Aim of these runs: find the biaxial strain in the (0001) plane at which the density of TaNb5C6 (R32) comes to 7.742 g/cm³ within 0.009 g/cm³. Method: r2SCAN, program: VASP 6.6.1. I can only run the calculations at -1.5, -1, -0.5 and 0 %.

First run at 0 %: 7.553 g/cm³.

Stretching a crystal usually lowers its density. With the current value too low, that points me to −0.5 %, and the run there gives 7.613 g/cm³.

From a straight line through the last two runs the target should lie at about −1.57 %. At −1.5 %, the closest I can use, I get 7.739 g/cm³.

Done: −1.5 % gives 7.739 g/cm³, close enough to 7.742 g/cm³. Total: three runs.